Among 9 crystals that contain tantalum, we look for a formation energy of −3.11 eV/atom within 0.10 eV/atom, computing each candidate with r2SCAN in the unnamed code. Each candidate comes with a known mean atomic mass, as listed here:

```json
[
  {"candidate": "TaRu3", "structure": "P6_3/mmc", "mean atomic mass (u)": 121.04},
  {"candidate": "TaNi", "structure": "P4/nmm", "mean atomic mass (u)": 119.82},
  {"candidate": "TaIr3", "structure": "P6_3/mmc", "mean atomic mass (u)": 189.40},
  {"candidate": "TiTaW2Si4", "structure": "Pmm2", "mean atomic mass (u)": 88.60},
  {"candidate": "TaNb5N6", "structure": "P-62m", "mean atomic mass (u)": 60.79},
  {"candidate": "Ta5NbN6", "structure": "P-62m", "mean atomic mass (u)": 90.14},
  {"candidate": "Ba3Ti2TaO9", "structure": "P-3m1", "mean atomic mass (u)": 55.51},
  {"candidate": "Ti3TaSi2Ge2", "structure": "Pmmm", "mean atomic mass (u)": 65.75},
  {"candidate": "TaMo", "structure": "CsCl type", "mean atomic mass (u)": 138.45}
]
```

Earlier results indicate that, among crystals that contain tantalum, the formation energy is mostly higher when the mean atomic mass is higher. We let this guide the search.

We begin with Ti3TaSi2Ge2 and find −0.40 eV/atom. To lower the result, we pick Ba3Ti2TaO9, whose mean atomic mass is lower at 55.51 u. The calculation gives −3.37 eV/atom. A straight line through the two latest results points to a mean atomic mass near 56.41 u. Of the candidates left, TaNb5N6 (60.79 u) fits best. It gives −1.30 eV/atom. After three runs, we stop the search. Judging from the results and the rule that guides the search, the wanted crystal has a mean atomic mass between 55.51 u and 60.79 u. No remaining candidate has a mean atomic mass in this interval. Of the computed crystals, Ba3Ti2TaO9 comes closest, with −3.37 eV/atom.